We wish to identify which of 15 crystals that contain ruthenium comes within 3.00 % of a degree of spin polarisation near the Fermi level of 63.08 %. Each candidate is calculated separately in VASP with PBEsol.

The table below gives the mean atomic mass of each candidate, which is known in advance.

```
candidate    structure  mean atomic mass (u)
Mn3In2Ru3C2       P4mm                    72
NbCo3Cu3Ru       P-4m2                    70
CeCoRu            Imma                   100
YRu3Pb2         P6/mmm                   134
Ba2TaRuO6        Fm-3m                    65
Mn3PtRu2Sb3       P3m1                   103
NbCrRu2N4         P3m1                    50
VRuO3              R32                    40
TaAlCoRu          Pmmm                    92
K2AgRuF6         Fm-3m                    40
Ba2HfRuO6       P4/mmm                    65
CoNiPt4Ru2        R-3m                   138
NbRuBr2N2        P-6m2                    64
Ba2HfRuO6        Fm-3m                    65
CoNi2PtRu4      P4/mmm                    97
```

Earlier results for crystals that contain ruthenium show that those with a higher mean atomic mass mostly have a lower degree of spin polarisation near the Fermi level. We use this trend to guide our choice.

1. Our starting candidate is NbCo3Cu3Ru, whose degree of spin polarisation near the Fermi level is found to be 40.26 %.
2. Since the value is too low, the next candidate should have a lower mean atomic mass. We take NbCrRu2N4 (50 u) and find 27.64 %.
3. Here the rule of thumb fails: the result for NbCrRu2N4 is further from the target. The mean atomic mass is a useful guide, but not a complete one. We are below the target, so we look for a lower mean atomic mass. The choice falls on VRuO3, with 40 u, which gives 62.34 %.

Since the value lies within the tolerance, this is the crystal we set out to find. In total the search required three runs.